### Finding the pressure that gives HfTi2Pb3O9 (Cmmm) a chosen change in volume per atom

Using r2SCAN in VASP, we look for the pressure that brings the change in volume per atom of HfTi2Pb3O9 (Cmmm) to -1.0 %, within 0.1 %. The set of possible runs is fixed: 2, 4, 6 and 8 GPa.

A first calculation at 6 GPa yields -3.1 %. That falls short of the target. To find out which way to go, we add a run at 8 GPa, and it gives -4.0 %. Drawing a straight line through the last two results puts the target at roughly 1.3 GPa. We therefore run at 2 GPa, the closest setting available, and get -1.1 %. That is within the tolerance, and the search is complete.